At which strain along [100] under uniaxial stress does the volume per atom of Sr2TiTaO6 (P4/mmm) reach 13.02 Å³, within 0.02 Å³? This is determined by calculations with PBE in VASP. No settings other than -3, -1.5, 0, +1.5 and +3 % were considered in the calculations.

At 0 %, the first run yields 12.92 Å³. The next run used +1.5 %, which gave 13.03 Å³. This setting was chosen on the side indicated by physics, since stretching a crystal usually gives it more volume and the preceding value was too low. This value lies within the tolerance, so the search was concluded after two runs. Interpolation between the runs places the exact value of 13.02 Å³ at about +1.36 %.